The task is to find the share of Ag replaced by Pd that puts the mean nearest-neighbour distance of Ag (fcc) at 2.8181 Å, with a tolerance of 0.0070 Å. We calculate with LDA, using SIESTA. The available settings are 0, 25, 50, 75 and 100 %. There are no runs at any other setting.

At 0 %, the result is 2.8359 Å. Too high at an extreme setting means the search can only move one way. The next run uses 50 % and returns 2.7521 Å. The target lies between the results at 0 % and 50 %, so next is 25 %, between the two. It gives 2.8027 Å. So the target of 2.8181 Å is bracketed by the neighbours 0 % and 25 %, yet both fall outside the tolerance. That ends the search with no setting found. 25 % is closest, giving 2.8027 Å. On a straight line between the two, the target would sit at about 13 %.